At what biaxial strain in the (0001) plane does the density of states near the Fermi level of TaMoTe4 (P-6m2) reach 0.535 states/eV per atom, to within 0.004 states/eV per atom? We answer this with calculations using rev-vdW-DF2 in Quantum ESPRESSO. The setting cannot be varied freely here, because results can be obtained at -2.4, -1.2, 0, +1.2 and +2.4 % and at no other values.

Our first run is made at 0 %, and it gives 0.552 states/eV per atom. That lies too high, but with only one result we cannot yet tell which way to move. A second run at +1.2 % gives 0.536 states/eV per atom. The result lies within the tolerance, and the search for 0.535 states/eV per atom is complete after two runs.